# Finding the biaxial strain in the (0001) plane that gives GaAlAs2 (P3m1) a chosen mean nearest-neighbour distance

For GaAlAs2 (P3m1), we look for the biaxial strain in the (0001) plane that gives a mean nearest-neighbour distance of 2.471 Å, to within 0.001 Å. Each run is an r2SCAN calculation in GPAW. Only the settings 0, +1.2, +2.4 and +3.6 % are open to calculation, and no values in between can be tried.

We begin at +2.4 % and obtain 2.474 Å. So far the value is too high. Physics gives a clear hint here: stretching a crystal usually moves its atoms apart. Following that hint, we move to +1.2 % and obtain 2.472 Å. That is close enough to the target of 2.471 Å, so we stop.